We sought the pressure at which the lattice parameter c of CdSnO2 (P4/nmm) reached 7.9487 Å to within 0.0100 Å, using rVV10 calculations in the unnamed plane-wave code. Runs were possible only at 0, 0.5, 1, 1.5 and 2 GPa.

We started at 0 GPa, which gave 8.1396 Å. The value was too high. Since pressure usually shortens the lattice parameters, the next run used 0.5 GPa, which gave 8.0533 Å. From a straight line through the last two points, the target lay at about 1.11 GPa. The run at 1 GPa, the nearest setting, gave 7.9763 Å. Moving further in the same direction, we ran at 1.5 GPa and obtained 7.9083 Å. No setting met the tolerance. The target of 7.9487 Å lay between the results for 1 GPa and 1.5 GPa, which are neighbouring settings, but neither was close enough. The closest was 1 GPa, at 7.9763 Å, and a straight line between the two results reached the target at about 1.20 GPa.